At which number of layers does the minimum direct gap of SnSeS (P3m1) reach 1.013 eV, within 0.040 eV? Calculations with revPBE+D3(BJ) in Quantum ESPRESSO answer this. Structures used here come from an earlier relaxation with PBE+D3(BJ). The available settings are limited to 1, 2, 3 and 5 layers.

At 1 layer, the first result is 1.441 eV. With the extreme setting, the first result was too high. The search therefore continued on the one remaining side with 3 layers, which gave 1.035 eV. This meets the target of 1.013 eV within the tolerance, and the search stops after two runs.